## Which of the crystals with the bcc structure has the wanted Fermi velocity

We searched 9 crystals with the bcc structure for one with a Fermi velocity of 2.663 ×10⁵ m/s, within 0.200 ×10⁵ m/s, computing the Fermi velocity of each candidate in turn with PW91 in GPAW 26.7.0. Earlier calculations give the mean nearest-neighbour distance of each candidate, listed below.

```
candidate,mean nearest-neighbour distance (Å)
Ta,2.8728
Nb,2.8596
Fe,2.4602
Mo,2.7366
V,2.5976
Ru,2.6433
Ag,2.8552
W,2.7564
Ni,2.4245
```

The choice is guided by earlier results for crystals with the bcc structure, in which a larger mean nearest-neighbour distance mostly came with a higher Fermi velocity.

Starting with W, we obtain 8.028 ×10⁵ m/s. Since the result is too high, we chose Fe, whose mean nearest-neighbour distance is smaller at 2.4602 Å, and obtained 3.990 ×10⁵ m/s. The result exceeds the target, so the next choice was Ni, with its smaller mean nearest-neighbour distance of 2.4245 Å. It gives 2.716 ×10⁵ m/s. The target, 2.663 ×10⁵ m/s, is thus matched within the tolerance, and the search ends with this crystal after three runs.